Finding the share of Si replaced by Ge that gives SiO2 (P6_3/mmc) the wanted volume per atom

For SiO2 (P6_3/mmc), I'm looking for the share of Si replaced by Ge that gives a volume per atom of 19.07 Å³ ± 0.20 Å³, using PBE in VASP. For this check, the available settings are 0, 25, 50, 75 and 100 %, so the answer has to come from one of those.

Starting point 25 %, result 18.23 Å³. The value is below the target, but one run says nothing about the slope. A second run at 50 % gives 19.20 Å³. Close enough to the target of 19.07 Å³. Done after two runs. If one wanted exactly 19.07 Å³, interpolation points to about 46.6 %.